The lattice parameter c of Ba2SrO3 (Cmcm) depends on the pressure. The aim is a value of 6.452 Å, within 0.007 Å. The runs use PET-OMat-S in UPET 0.3.1. Calculations are available only at 0, 1.5, 3, 4.5 and 6 GPa.

Run 1 is at 0 GPa and gives 6.533 Å.
A result that is too high calls for a change of setting. The change is chosen because pressure usually shortens the lattice parameters. 1.5 GPa is taken next. It yields 6.492 Å.
A linear estimate from the last two runs puts the target near 3.0 GPa. The closest setting that can be used is 3 GPa. The run there gives 6.456 Å.
The target of 6.452 Å is reached within the tolerance. The search ends after three runs.